This search asks which of 10 crystals that contain manganese reaches a degree of spin polarisation near the Fermi level of 26 %, with a tolerance of 1 %. The calculations use RPBE in GPAW and treat the candidates one by one. The geometry of each crystal was taken from a previous relaxation, which used PBE as its method.

For each candidate the mean atomic mass is known in advance, as the following table shows.

| candidate | structure | mean atomic mass (u) |
|---|---|---|
| MnCdO2 | P4/mmm | 49.8 |
| LaMnSi2 | Cmcm | 62.5 |
| MnCoPd3Pt3 | P-4m2 | 127.3 |
| MnFeNi2 | Pmmm | 57.0 |
| Mn3ZnC | Pm-3m | 48.4 |
| MnNi2Sn | Heusler | 72.8 |
| Mn3InC | Pm-3m | 58.3 |
| MnNi3 | Cu3Au type | 57.8 |
| MnSb4 | C2/m | 108.4 |
| Mn3SnC | Pm-3m | 59.1 |

Earlier work on crystals that contain manganese shows a trend that helps here, since a higher mean atomic mass tends to come with a lower degree of spin polarisation near the Fermi level. Following this trend, we can pick the next candidate more sensibly. We begin with MnCoPd3Pt3, whose degree of spin polarisation near the Fermi level comes out as 23 %. Since the result is too low, the next candidate should have a lower mean atomic mass. MnSb4, at 108.4 u, gives 21 %. Contrary to the rule, MnSb4 takes us further from the target. Clearly the mean atomic mass alone does not decide the outcome, so we carry on. To bring the value up toward the target, we pick a crystal with a lower mean atomic mass, namely MnNi2Sn with 72.8 u. It yields 26 %. So this is the crystal we were looking for, with a result close enough to 26 %. The search took three runs.